### Which pressure gives TiCo2MoSi2 (Pmc2_1) the wanted volume per atom

The task is to find the pressure that gives TiCo2MoSi2 (Pmc2_1) a volume per atom of 11.601 Å³ within 0.040 Å³. Each run is a PET-OMat-S+D3(BJ) calculation in UPET. Runs are restricted to the following settings: 0, 4, 8 and 16 GPa.

I started at 0 GPa, which gives 12.333 Å³. So far the value is too high. The next setting follows from the fact that pressure lowers the volume per atom, which points to 4 GPa. Its result is 12.125 Å³. A linear estimate from the last two points puts the target near 14.1 GPa. The closest setting that can be run is 16 GPa, and it gives 11.597 Å³. That meets the target within the tolerance, and the search ends there.